This search targets a density of 7.07 g/cm³ (within 0.03 g/cm³) for BaHgF4 (R-3m), varying the pressure. All runs use PBEsol in GPAW 26.7.0. Runs can be performed at 0, 2, 4 and 8 GPa, but not at any intermediate setting.

We start at 0 GPa, which gives 6.82 g/cm³.
The value we have is too low, and pressure raises the density. This places the next run at 2 GPa, which returns 6.99 g/cm³.
Not far enough yet. Continuing to 4 GPa gives 7.14 g/cm³.
Between the neighbouring settings 2 GPa and 4 GPa the result passes through 7.07 g/cm³, yet neither run falls within the tolerance. Of the two, 4 GPa is closer, giving 7.14 g/cm³. Interpolating linearly, we expect the target at roughly 3.1 GPa.